**Search for a target minimum direct gap among crystals that contain magnesium**

This section searches 11 crystals that contain magnesium for one whose minimum direct gap is 0.76 eV, within 0.09 eV. Each candidate is calculated separately with PBE in the unnamed code.

The formation energy of each candidate, known from earlier calculations, is listed in the following table.

| candidate | structure | formation energy (eV/atom) |
|---|---|---|
| Ba3MgNb2O9 | P-3m1 | −2.927 |
| Mg2ZnSe2S | I-4m2 | −1.120 |
| MgSnPb4Te6 | P-3m1 | −0.448 |
| MgBe3O4 | Amm2 | −2.584 |
| Mg3AlGaO6 | R3m | −2.440 |
| K2MgSnF6 | C2/m | −2.781 |
| Mg3HgSeS3 | P3m1 | −1.057 |
| Mg6TeSe5 | P3m1 | −1.185 |
| Sr2MgNb2PbO9 | P-3m1 | −2.637 |
| MgZnSn4O10 | Amm2 | −1.682 |
| MgSiSnO5 | Amm2 | −2.121 |

Among crystals that contain magnesium, earlier calculations indicate that those with a higher formation energy generally have a smaller minimum direct gap, and the selection was made on this basis.

Sr2MgNb2PbO9 is calculated first and gives 3.06 eV. This result is too high, so a crystal with a higher formation energy is taken next: Mg3HgSeS3, with −1.057 eV/atom. It gives 1.22 eV. A linear estimate based on the two most recent results suggests a formation energy near −0.662 eV/atom. Calculated next is MgSnPb4Te6, the nearest remaining at −0.448 eV/atom, giving 0.64 eV. Within the set of candidates, the search produced no match. According to the results and the rule governing the search, a formation energy between −1.057 eV/atom and −0.448 eV/atom would be required. No untried candidate has a value in this interval. The result closest to it was 0.64 eV, for MgSnPb4Te6.